# Target density for Ba2BiSbO6 (Fm-3m): scan of biaxial strain in the (001) plane

At which biaxial strain in the (001) plane does the density of Ba2BiSbO6 (Fm-3m) reach 7.32 g/cm³ within 0.03 g/cm³? Determined by calculations with r2SCAN in VASP. Runs are possible only at -1.2, 0, +1.2 and +2.4 %.

The first run, at 0 %, gives 7.37 g/cm³.

Current value: too high. Because stretching a crystal usually lowers its density, the search moves to +1.2 % and obtains 7.24 g/cm³.

The available settings cannot reach 7.32 g/cm³ within tolerance. It falls between the results for the neighbours 0 % and +1.2 %, of which 0 % is nearer at 7.37 g/cm³. Linear interpolation suggests a setting of about +0.5 %.